The task is to find the pressure at which BeSO4 (I-4) has an elastic constant C44 of 91.2 GPa, within 3.0 GPa. Calculations with PBEsol, run in Quantum ESPRESSO 7.5, provide the answer. The available runs cover 0, 4, 8, 12 and 16 GPa and nothing in between.

At 0 GPa, the first calculation yields 33.7 GPa. The search began at one boundary of the settings, where the value proved too low. Moving to the only side left, it tries 4 GPa and finds 46.5 GPa. A straight line through the last two runs reaches the target at about 18.0 GPa. The nearest available setting is 16 GPa, which gives 90.3 GPa. The value meets the target of 91.2 GPa within the tolerance. The search is complete after three runs.